## Search over thickness of a film with (11-20) faces for a target electron affinity in ZnHg2SeS2 (P3m1)

At which thickness of a film with (11-20) faces does the electron affinity of ZnHg2SeS2 (P3m1) come to 4.1 eV, within 0.1 eV? PBE calculations in VASP 6.6.1 were used to find out. No runs could be made outside the settings 4.2, 6.2, 8.3 and 10.4 Å.

Run one was done at 6.2 Å and gave 4.5 eV.

This was too high. With only one run, the direction was not yet known, so a second run was made at 4.2 Å. It gave 4.2 eV. The tolerance was met, and the search ended here.